### Searching crystals of two elements for a target degree of spin polarisation near the Fermi level

Search over 9 crystals of two elements for a degree of spin polarisation near the Fermi level of 57.7 %, within 3.0 %. One SCAN+rVV10 calculation per candidate, run in VASP 6.6.1. The table lists the volume per atom of each candidate, taken from earlier calculations.

| candidate | volume per atom (Å³) |
|---|---|
| MnAu3 (Cu3Au type) | 16.50 |
| FeNi (P4/mmm) | 10.87 |
| FeSe (rock salt) | 17.60 |
| FePt (P4/mmm) | 13.40 |
| MoO2 (P4_2/mnm) | 11.37 |
| NiO (CsCl type) | 8.57 |
| CoPt (P4/mmm) | 12.88 |
| VO2 (P4_2/mnm) | 9.69 |
| MnCu3 (Cu3Au type) | 12.20 |

For crystals of two elements, earlier results link volume per atom and degree of spin polarisation near the Fermi level: where the volume per atom is larger, the degree of spin polarisation near the Fermi level is mostly lower. This sets the order of the search.

Run 1, MnAu3: 27.1 %. Too low, so a crystal with a smaller volume per atom is next: FePt (volume per atom 13.40 Å³). It gives 51.2 %. A straight line through the last two results puts the target at a volume per atom of about 12.56 Å³. Nearest remaining: CoPt (12.88 Å³), which gives 57.2 %. This crystal meets the target within the tolerance. The search stops here.